We determine, with PBEsol in VASP 6.6.1, the biaxial strain in the (010) plane at which AlIn2SbAs2 (Imm2) attains an in-plane stress of -2.43 GPa to within 0.30 GPa. Calculations are available only at -2.4, -1.2, +1.2 and +2.4 %.

The run at -1.2 % returns -1.28 GPa. With the value too high, the next step follows from physics: more stretching needs more tensile stress. Hence -2.4 %, giving -2.59 GPa. This is within tolerance of the target, and no further runs are needed. By interpolation, the value -2.43 GPa itself corresponds to about -2.25 %.